What biaxial strain in the (11-20) plane brings the band gap of Zn3SeS2 (P3m1) to 2.180 eV, within 0.040 eV? This was settled by calculations with HSE06@PBE, using GPAW. The crystal structures had been relaxed with PBE before these calculations were made. No runs can be made at settings other than -2.4, -1.2, 0, +1.2 and +2.4 %.

The search was started at 0 %, where 2.445 eV was obtained.

Too high a value was obtained, and one run does not show which way to go. A second run at -2.4 % gave 2.502 eV.

The last step went the wrong way, so +2.4 %, on the other side, was run next. It gave 2.099 eV.

The last two runs, joined by a straight line, reach the target at about +1.4 %. The run at +1.2 %, the nearest available setting, gave 2.277 eV.

The target of 2.180 eV could not be met within the tolerance. It falls between the results for +1.2 % and +2.4 %, two neighbouring settings, and of these +2.4 % is closer, with 2.099 eV. Interpolating linearly between the two results places the target at about +1.9 %.

A complete list of the runs is given below, in chronological order.

```
strain (%)  band gap (eV)
0                   2.445
-2.4                2.502
2.4                 2.099
1.2                 2.277
```